This entry determines the share of Zn replaced by Hg at which the density of ZnSe (wurtzite) reaches 5.332 g/cm³, within 0.100 g/cm³, using PBEsol calculations in the unnamed plane-wave code. Calculations are available only at the following settings: 0, 25, 50, 75 and 100 %.

Starting at 25 % yields 6.199 g/cm³. Since one run cannot show the direction, a second is made at 50 % after this high value. It returns 6.921 g/cm³.

Going the other way, to 0 %, gives 5.359 g/cm³. The search is complete after three runs, since the result lies within the tolerance.